Among 11 crystals of space group Imm2 that contain sulfur, a crystal with a band gap of 1.85 eV, within 0.07 eV, was sought by calculating the band gap of one candidate after another with HSE06@PBE in GPAW. Before the calculations, the structures were relaxed with PBE.

The following table lists the candidates with their previously known mean atomic masses.

| candidate | mean atomic mass (u) |
|---|---|
| Zn2CdTeS2 | 72.5 |
| ZnCd2SeS2 | 72.2 |
| Mg3Se2S | 43.8 |
| Hg4PbS5 | 117.0 |
| Zn3SO2 | 43.4 |
| MgZn2TeS2 | 57.8 |
| Mg4CdSe4S | 55.8 |
| ZnCd2S3 | 64.4 |
| InBiTeS2 | 103.1 |
| Be4CdTe4S | 69.1 |
| Zn2BeTeS2 | 55.2 |

Earlier results for crystals of space group Imm2 that contain sulfur show that those with a higher mean atomic mass mostly have a smaller band gap, and this trend guided the choice.

The search begins with Zn2CdTeS2, which gives 1.22 eV. The result lies below the target, and the search moves to a lower mean atomic mass. For Zn2BeTeS2 (55.2 u) the calculation yields 2.10 eV. A linear estimate from the two latest results places the target near a mean atomic mass of 60.1 u. The nearest remaining crystal is MgZn2TeS2 (57.8 u), which yields 1.83 eV. This crystal is therefore the one that was sought, and the search ended there.